We had 11 crystals of space group I-42d and wanted one with a density of 5.325 g/cm³, give or take 0.100 g/cm³. Each candidate took its own MACE-MPA-0 calculation in MACE, one after the other.

For every candidate the mean atomic mass was on hand from the start, listed in the table below.

```
candidate  mean atomic mass (u)
ZnSnAs2                   83.48
LiInSe2                   69.93
CO2                       14.67
MgSnP2                    51.24
Si2PbN4                   45.63
MgGeP2                    39.72
MgSiP2                    28.58
GaAgTe2                  108.20
MgHfN2                    57.70
CuSnAs2                   83.02
KInSe2                    77.97
```

We relied on a trend from earlier results for crystals of space group I-42d: a higher mean atomic mass mostly came with a higher density. We picked MgSnP2 to start with, and it came out at 3.382 g/cm³. Since the result was below the target, we moved to a higher mean atomic mass and took ZnSnAs2 (83.48 u), which gave 5.289 g/cm³. So this was the crystal we had been looking for.